### Finding the pressure that gives WN (WC type) the wanted minimum optical phonon frequency

For WN (WC type), I look for the pressure that brings the minimum optical phonon frequency to 491 cm⁻¹, with a tolerance of 2 cm⁻¹. Each run is a PBE calculation in the unnamed code. For this question, I am limited to 0, 4, 8 and 16 GPa.

A run at 0 GPa comes first, and it yields 451 cm⁻¹. At the extreme setting I started from, the result was too low. With just one direction left open, 4 GPa is next, and it gives 465 cm⁻¹.

Fitting a straight line through the two latest runs, I estimate 11.4 GPa. At 8 GPa, the closest setting available, the value is 474 cm⁻¹. The linear estimate from the last two runs puts the target at about 15.6 GPa. The nearest setting I can use is 16 GPa, and there I get 492 cm⁻¹. That is close enough to the target of 491 cm⁻¹, and I stop after four runs.